Identifying, among crystals that contain germanium, a crystal with a given mean nearest-neighbour distance

Which of 16 crystals that contain germanium comes to a mean nearest-neighbour distance of 1.64 Å, within 0.04 Å, was determined through successive r2SCAN+rVV10 calculations in VASP, one candidate per run. The following table lists the candidates with their previously known mean atomic masses.

| candidate | structure | mean atomic mass (u) |
|---|---|---|
| ZnGeO2 | P4mm | 43 |
| GeSnSe2 | P2_1/c | 87 |
| Ge4Te3Se | Pm | 94 |
| GeBi2Sb2S7 | P3m1 | 80 |
| ScGe2BiS5 | R3m | 62 |
| GeBiSbTe4 | Cm | 131 |
| GeC3 | Imm2 | 27 |
| SiGe3 | P-3m1 | 61 |
| GeBi2S4 | I-4m2 | 88 |
| Si3GeSn2N8 | Pm | 36 |
| Cs2GeCl6 | Fm-3m | 61 |
| TaSi3Ge2C2 | P3m1 | 54 |
| Ge4TeSe3 | P2_1/m | 82 |
| GeSnO3 | R-3 | 48 |
| Hf2GeSnO8 | Immm | 56 |
| NaTlGeF6 | F-43m | 46 |

Among crystals that contain germanium, a higher mean atomic mass has in earlier results mostly gone with a larger mean nearest-neighbour distance, which served as a guide in choosing the next candidate.

The initial candidate, ZnGeO2, has a calculated mean nearest-neighbour distance of 2.00 Å. This is too high, so a crystal with a lower mean atomic mass is taken next: GeC3, with a mean atomic mass of 27 u. It gives 1.64 Å. This crystal is therefore the one that was sought, and the search ended there.